One candidate at a time, TASK calculations in GPAW are used to find which of 13 crystals of space group I-42m reaches a band gap of 0.64 eV, to within 0.10 eV. Prior to these calculations, all structures had been relaxed with r2SCAN.

For every candidate the mean atomic mass is known beforehand. It is given below.

| candidate | mean atomic mass (u) |
|---|---|
| CdCu2SiS4 | 49.5 |
| Ga2CdSiAs4 | 72.5 |
| Al3InP4 | 40.0 |
| In2CdSnAs4 | 95.1 |
| Hf2TiSnO8 | 54.3 |
| Al3InSb4 | 85.4 |
| SrAl2SnO6 | 35.6 |
| GaAgHg2Se4 | 111.8 |
| NaGa2CuTe4 | 92.0 |
| MgAg2SnSe4 | 84.3 |
| ZrHf3O8 | 62.9 |
| Ga2CdGeAs4 | 78.0 |
| Al3InAs4 | 61.9 |

For crystals of space group I-42m, a higher mean atomic mass has mostly been found together with a smaller band gap in earlier results. The next candidate was selected on this basis.

Starting with Ga2CdGeAs4, a band gap of 0.93 eV is obtained.

To bring the value down, MgAg2SnSe4 is calculated (mean atomic mass 84.3 u, higher): 1.08 eV.

Departure from the rule of thumb at MgAg2SnSe4: the result moved away from the target. More than the mean atomic mass is involved. The search is continued. To bring the value down, NaGa2CuTe4 is calculated (mean atomic mass 92.0 u, higher): 0.60 eV.

With this result the search ends, since this crystal is the one being looked for.